**The elastic constant C12 of crystals of space group P-4m2: looking for a match**

One at a time, 14 crystals of space group P-4m2 are examined with LDA in GPAW 26.7.0 to find a crystal whose elastic constant C12 comes to 32.4 GPa, within 0.8 GPa. Earlier calculations provide the mean nearest-neighbour distance of each candidate, as listed below.

| candidate | mean nearest-neighbour distance (Å) |
|---|---|
| TiSiC2 | 1.9240 |
| Ga3InSb4 | 2.6467 |
| CdZnS2 | 2.3491 |
| GaAlP2 | 2.3518 |
| HgCdSe2 | 2.6067 |
| Na2MgZnAs2 | 2.7091 |
| AlInBi2 | 2.7667 |
| InBP2 | 2.1484 |
| ZnCdSe2 | 2.4643 |
| Ga2AsP | 2.3826 |
| GaAlAs2 | 2.4382 |
| ZnHg3Te4 | 2.7157 |
| Al2SbAs | 2.5110 |
| CdHgS2 | 2.4978 |

The choice of candidates is guided by a trend seen in earlier results for crystals of space group P-4m2, in which a larger mean nearest-neighbour distance is mostly accompanied by a lower elastic constant C12.

The search starts with Al2SbAs, which gives 27.5 GPa. Too low, then. Moving to a smaller mean nearest-neighbour distance leads to GaAlAs2 (2.4382 Å), for which the calculation returns 30.8 GPa. Linear estimation gives a mean nearest-neighbour distance of about 2.4029 Å for the target. Among the candidates left, Ga2AsP lies nearest at 2.3826 Å, and its result is 32.9 GPa. This crystal fulfils the requirement, and no further candidates need to be examined.